We looked for the share of Se replaced by O at which the shear modulus of ZnSe (zinc blende) comes to 29.82 GPa, give or take 0.40 GPa. All runs were done with PBEsol in VASP. The available runs cover 0, 25, 50, 75 and 100 %, and nothing in between or beyond.

The search begins at 75 %, with a result of 33.63 GPa. The target is lower than that, but one point isn't enough to know which way to go. A run at 100 % gives 38.80 GPa. A straight line through the last two runs reaches the target at about 57 %. The nearest available setting is 50 %, which gives 29.87 GPa. That result is within the tolerance, which ends the search.